TiNbN2 (P4/mmm): adjusting strain along [100] under uniaxial stress to reach a set uniaxial stress

We looked for the strain along [100] under uniaxial stress at which TiNbN2 (P4/mmm) has a uniaxial stress of 3.03 GPa, to within 0.60 GPa, using rVV10 in the unnamed code. The possible settings were -2, -1, +1 and +2 %, and runs were restricted to these.

We started at -1 %, which gave -2.82 GPa. Because more stretching needs more tensile stress and the last result was too low, the next setting followed directly: +2 %. Its run gave 5.43 GPa. The last two runs, joined by a straight line, pointed to about +1.1 %. The next run was at +1 %, the nearest available setting, and gave 2.66 GPa. It lay within the tolerance, and the search stopped there.